For SiH9C3Cl (P2_1/m), the pressure is sought at which the lattice parameter b comes to 7.5840 Å, within 0.0400 Å. Each run is a calculation with r2SCAN+D3(BJ) in the unnamed plane-wave code. The set of settings at which calculations were possible is limited to 0, 2, 4 and 8 GPa.

The search begins at 4 GPa, where the value obtained is 6.9891 Å. The value obtained so far is too low. Since pressure usually shortens the lattice parameters, the next run uses 0 GPa, which gives 7.5769 Å. This value meets the target of 7.5840 Å within the tolerance, so no further runs are required.